## Dependence of the lattice parameter b of Ca2FeSbO6 (P2_1/m) on pressure

Question: at which pressure does the lattice parameter b of Ca2FeSbO6 (P2_1/m) reach 7.752 Å, within 0.007 Å? The answer is obtained from PBE calculations in VASP. Calculations are available only at 0, 1.5, 3 and 4.5 GPa.

At 0 GPa, the calculation yields 7.769 Å. It is known that pressure usually shortens the lattice parameters. As the value so far is too high, the search continued with 3 GPa. The result was 7.701 Å. The target lies between the results at 0 GPa and 3 GPa, so the next run is at 1.5 GPa, between the two. It gives 7.733 Å. Neither 0 GPa nor 1.5 GPa gives a result within the tolerance, although the target 7.752 Å lies between their results and no setting lies between them. The better of the two is 0 GPa, at 7.769 Å. The linear estimate for the target is about 0.7 GPa.